## Searching for a wanted density across crystals of space group Pmmm that contain boron

Which of these 14 crystals of space group Pmmm that contain boron has a density of 5.43 g/cm³, to within 0.20 g/cm³? To find out, we calculate the density for one candidate at a time, using PBEsol in VASP.

The table below lists the mean atomic mass of each candidate, which is already known:

| candidate | mean atomic mass (u) |
|---|---|
| VMnB4 | 24.85 |
| MnCrB4 | 25.03 |
| Cr3GaB4 | 33.62 |
| TaMnB4 | 46.52 |
| NbMoB4 | 38.68 |
| Cr3AlB4 | 28.28 |
| Zr2TaMoB8 | 45.49 |
| MgAl3B8 | 15.98 |
| HfTaB4 | 67.11 |
| CdSiB4 | 30.62 |
| YSc2BN4 | 30.71 |
| YTaB4 | 52.18 |
| VMoB4 | 31.69 |
| TaMoB4 | 53.36 |

Earlier calculations on crystals of space group Pmmm that contain boron show a trend that guides our choice: crystals of this kind with a higher mean atomic mass mostly have a higher density. We begin the search with TaMoB4. The result is 10.00 g/cm³. To bring the value down, a crystal with a lower mean atomic mass is needed. MnCrB4, with a mean atomic mass of 25.03 u, gives 5.65 g/cm³. A linear estimate from the last two results suggests a mean atomic mass of about 23.60 u. Among the crystals still left, VMnB4 is nearest, at 24.85 u. Its result is 5.48 g/cm³. This falls within the tolerance, so the search is complete after three runs, and this crystal is our answer.